## Finding a target electron affinity among sheets that contain sulfur

Which of these 8 sheets that contain sulfur reaches an electron affinity of 4.309 eV, to within 0.050 eV? Candidates were calculated one by one, LDA in Quantum ESPRESSO 7.5. The structures had been relaxed with PBE+D3(BJ) beforehand.

The band gap of each candidate is known from earlier calculations:

| candidate | form | band gap (eV) |
|---|---|---|
| Sb2S2O | single layer | 0.26 |
| Al2SeS | single layer | 1.99 |
| ZrHf3Se4S4 | 2 layers | 0.44 |
| GaS | 3 layers | 1.71 |
| HfS2 | 5 layers | 0.91 |
| In4Te2SeS | 2 layers | 0.78 |
| Sb2S2IBr | 2 layers | 1.54 |
| MgAl2S4 | single layer | 1.97 |

Earlier results for sheets that contain sulfur show that those with a larger band gap mostly have a smaller electron affinity. That guides the choice here.

I started with MgAl2S4. Result: 3.563 eV. Since the value is too low, a smaller band gap is needed. HfS2, with 0.91 eV, gives 5.524 eV. From a straight-line estimate the target should lie at a band gap of about 1.57 eV. Next is Sb2S2IBr (1.54 eV), giving 4.329 eV. This crystal meets the target within the tolerance. Total: three runs.